The question was which of 9 phosphorus-doped crystals had a substitution energy of 3.925 eV, within 0.100 eV. We calculated the substitution energy one candidate at a time, with MACE-MPA-0 in MACE.

We started from earlier results. The table gives the change in volume per atom for each candidate.

| candidate | crystal structure | defect | change in volume (%) |
|---|---|---|---|
| Sr2HfTiO6 | I4/m | P-doped, cell of 40 atoms | 4.1 |
| MgTe | Cmc2_1 | P-doped, +1.5% biaxial strain in the (10-10) plane, cell of 32 atoms | -0.6 |
| Zr3O | R-3c | P-doped, cell of 32 atoms | 1.8 |
| GeSb2Te4 | R-3m | P-doped, cell of 28 atoms | -2.2 |
| CdS | zinc blende | P-doped, cell of 32 atoms | 0.4 |
| HgSe | R3m | P-doped, −1.2% biaxial strain in the (111) plane, cell of 32 atoms | -0.8 |
| Hf2TiCN2 | P3m1 | P-doped, cell of 24 atoms | 3.0 |
| NbN | WC type | P-doped, −0.5% biaxial strain in the (0001) plane, cell of 54 atoms | 1.0 |
| ZnCdO2 | R3m | P-doped, cell of 28 atoms | 2.8 |

The choice followed earlier results for phosphorus-doped crystals. In these, the substitution energy was mostly higher where the change in volume per atom was larger.

The search began with P-doped MgTe, which gave 0.820 eV.

Below the target. A crystal with a larger change in volume per atom was needed. We took P-doped ZnCdO2 (2.8 %), which gave 3.949 eV.

This crystal met the target of 3.925 eV. The search ended.